We want the share of Ti replaced by Hf at which TiB2 (P6/mmm) has a volume per atom of 8.4 Å³, within 0.1 Å³. The calculations for this are done with PBEsol in VASP. Only the settings 0, 33.3, 66.7 and 100 % can be used for the runs, so we have to pick from this list.

The calculation at 66.7 % comes first and gives 9.3 Å³. This value is above the target. With only one run, we cannot yet tell which direction helps, so we try 0 % next and get 8.4 Å³. Good, that lies within the tolerance of the target value. The search ends here.